## The elastic constant C12 of crystals of space group P-3m1 and the search for a target value

Among 14 crystals of space group P-3m1, which one has an elastic constant C12 of 143.57 GPa to within 5.00 GPa? We calculate the elastic constant C12 with PET-OMat-S in UPET, taking one candidate at a time.

As a starting point, earlier calculations supply the volume per atom of each candidate, summarised below.

| candidate | volume per atom (Å³) |
|---|---|
| ZrSi2N3 | 9.5 |
| ScAl2FeO6 | 10.3 |
| CuPtSn2 | 20.1 |
| Rb3BrCl2 | 33.8 |
| BaSrIn4Sb4 | 36.0 |
| TiMoN2 | 9.9 |
| Ni3CuAu2Sn6 | 19.5 |
| Ta5VC4 | 13.0 |
| BaMoP2O8 | 15.2 |
| Cr4Sn2CN | 13.0 |
| Ba2SrSi6 | 25.0 |
| BaSn2 | 36.7 |
| Sc5RuN6 | 11.2 |
| TiCrSb2 | 21.3 |

For crystals of space group P-3m1, earlier results indicate that the elastic constant C12 is mostly lower where the volume per atom is larger. The choice of candidates follows this trend. The first candidate is BaSn2. Its elastic constant C12 is 23.47 GPa. To raise the value, the next candidate is Ta5VC4, with a smaller volume per atom, namely 13.0 Å³. Its result is 110.00 GPa. Too low. Following the rule of thumb, we move to a smaller volume per atom and calculate ZrSi2N3 (9.5 Å³), which gives 161.32 GPa. A linear estimate based on the last two points places the target at a volume per atom of roughly 10.7 Å³. We therefore calculate ScAl2FeO6, whose volume per atom of 10.3 Å³ is closest, and obtain 144.24 GPa. This value lies within the tolerance of the target, so this crystal is the one we were looking for.